## Screening crystals that contain niobium by formation energy

Among 8 crystals that contain niobium, which one reaches a formation energy of -0.26 eV/atom, within 0.03 eV/atom? We calculate the formation energy with PET-OMat-S in UPET 0.3.1, candidate by candidate.

The mean nearest-neighbour distance of every candidate is known from earlier calculations. Here they are.

| candidate | mean nearest-neighbour distance (Å) |
|---|---|
| Ta3NbV2N6 (P-6) | 2.0596 |
| TaNbGaCo3 (P-6m2) | 2.4957 |
| NbCo2Ru (P4/mmm) | 2.6395 |
| Ta2Nb5C7 (C2/m) | 2.2271 |
| Ta3NbAl8 (P3m1) | 2.6692 |
| Nb4Se3 (R-3m) | 2.6792 |
| Ta2Nb2V2C5N (Pm) | 2.0991 |
| TiNb3C2N2 (P-6m2) | 2.2012 |

Among crystals that contain niobium, a larger mean nearest-neighbour distance mostly goes with a higher formation energy. Earlier results show this. It guides which candidate to try next.

First candidate: TiNb3C2N2, with a formation energy of -0.91 eV/atom.

The result is too low. Ta3NbAl8 has a larger mean nearest-neighbour distance, namely 2.6692 Å. It comes out at -0.22 eV/atom.

The linear estimate from the last two results is a mean nearest-neighbour distance of about 2.6421 Å. Among the remaining candidates, NbCo2Ru is nearest, with 2.6395 Å. The result is -0.13 eV/atom.

The result for NbCo2Ru moved away from the target, against the rule of thumb. So the mean nearest-neighbour distance is not all that counts. The search continues. We are above the target. We pick a crystal with a smaller mean nearest-neighbour distance. That is TaNbGaCo3, with 2.4957 Å, and it gives -0.28 eV/atom.

This crystal is the one sought. The search took four runs.